# Searching among crystals that contain sulfur for a given shear modulus

Calculations with PBE in VASP are used to find which of 9 crystals that contain sulfur reaches a shear modulus of 15.8 GPa, within 2.0 GPa. We go through the candidates one by one. Earlier calculations provide a useful starting point. The table lists the volume per atom of every candidate.

```json
[
  {"candidate": "CaSnSO2", "structure": "P4/mmm", "volume per atom (Å³)": 17.054},
  {"candidate": "Zn3CdS4", "structure": "P3m1", "volume per atom (Å³)": 21.584},
  {"candidate": "Mg3Cd3Te2SeS3", "structure": "P31m", "volume per atom (Å³)": 28.624},
  {"candidate": "Zn4CdS5", "structure": "I-4m2", "volume per atom (Å³)": 21.269},
  {"candidate": "Mg3Cd3TeSe2S3", "structure": "P31m", "volume per atom (Å³)": 27.496},
  {"candidate": "GeS2O6", "structure": "P2_1/c", "volume per atom (Å³)": 13.707},
  {"candidate": "ZnBeCdS3", "structure": "P3m1", "volume per atom (Å³)": 20.022},
  {"candidate": "AlAgSeS", "structure": "I2_12_12_1", "volume per atom (Å³)": 23.347},
  {"candidate": "TiMoCS", "structure": "P-6m2", "volume per atom (Å³)": 12.696}
]
```

Among crystals that contain sulfur, a larger volume per atom has mostly gone with a lower shear modulus in earlier results. This helps us decide which candidate to try. The first candidate is GeS2O6, which gives 29.5 GPa. We are above the target, so the next crystal should have a larger volume per atom. CaSnSO2 fits, with 17.054 Å³, and gives 55.9 GPa. With CaSnSO2 we moved away from the target, not toward it. The volume per atom is a guide, not a rule, so the search continues. We are above the target, so the next crystal should have a larger volume per atom. Mg3Cd3TeSe2S3 fits, with 27.496 Å³, and gives 15.6 GPa. This crystal meets the target of 15.8 GPa. The search took three runs.